The search covers 15 crystals of space group P4/mmm, with a target longitudinal speed of sound of 2.9 km/s and a tolerance of 0.1 km/s. The longitudinal speed of sound of one candidate at a time is calculated with PBEsol in VASP. For each candidate, the mean nearest-neighbour distance from previous calculations is given in the table below.

| candidate | mean nearest-neighbour distance (Å) |
|---|---|
| CuPt2W | 2.6776 |
| SrTiAl2O6 | 1.9604 |
| LaSn2Pb | 3.3819 |
| CsKBr2 | 3.4738 |
| NaBi | 3.3997 |
| TiMo3 | 2.7011 |
| CsKCl2 | 3.3228 |
| CoNi2Pt3 | 2.6062 |
| CsKI2 | 3.6960 |
| AlFe3Co2 | 2.4256 |
| Y2CdHg | 3.1831 |
| CaSnPb2 | 3.3997 |
| TiTaAl2 | 2.8006 |
| AlRh2Ir | 2.6346 |
| TaAlPb2O6 | 2.0827 |

In earlier results for crystals of space group P4/mmm, the longitudinal speed of sound is mostly lower when the mean nearest-neighbour distance is larger. This relation is used to select the next candidate. First, CuPt2W is calculated. Its longitudinal speed of sound is 4.7 km/s. Since the value exceeds the target, a crystal with a larger mean nearest-neighbour distance is chosen next. This is Y2CdHg, at 3.1831 Å, which gives 3.6 km/s. Linear estimation from the last two results places the target near a mean nearest-neighbour distance of 3.5048 Å. The closest remaining candidate is CsKBr2, at 3.4738 Å, which gives 2.6 km/s. From a straight line through the last two results, the target corresponds to a mean nearest-neighbour distance of about 3.3866 Å. The nearest candidate left is LaSn2Pb, with 3.3819 Å. It gives 3.4 km/s. Too high. Moving to a larger mean nearest-neighbour distance, the next candidate is NaBi (3.3997 Å), with a result of 2.8 km/s. This matches the target within the tolerance, so this crystal is the one sought.